Adjusting strain along [001] under uniaxial stress to reach a target mean nearest-neighbour distance in Si2GeSn (Pmm2)

The aim of this series is to determine at which strain along [001] under uniaxial stress the mean nearest-neighbour distance of Si2GeSn (Pmm2) reaches 2.4564 Å, within 0.0005 Å. Calculations with PBEsol in GPAW 26.7.0 are used to answer this. Calculations can be carried out only at the following settings: 0, +1, +2 and +3 %.

The initial run was made at +1 % and produced 2.4529 Å.

The value obtained so far is too low. Since stretching a crystal usually moves its atoms apart, the next run was made at +2 %, which gives 2.4562 Å. The result is within the tolerance, so no further runs are required.